Which biaxial strain in the (110) plane brings the volume per atom of RuSn2 (I4/mcm) to 19.195 Å³, within 0.050 Å³? Calculations with HISS in the unnamed code can answer this. It should be said that the calculations are restricted to -2, -1, 0, +1 and +2 %.

At 0 %, the calculation gives 18.975 Å³.

At this point the result is too low. It is known that stretching a crystal usually gives it more volume, so the search moves to +2 %. This gives 19.475 Å³.

Drawing a straight line through the two most recent points puts the target near +0.9 %, so the next run is at +1 %, the closest setting available, and it yields 19.224 Å³.

The target is met at +1 %, where the calculation gives 19.224 Å³. In total, three runs were made.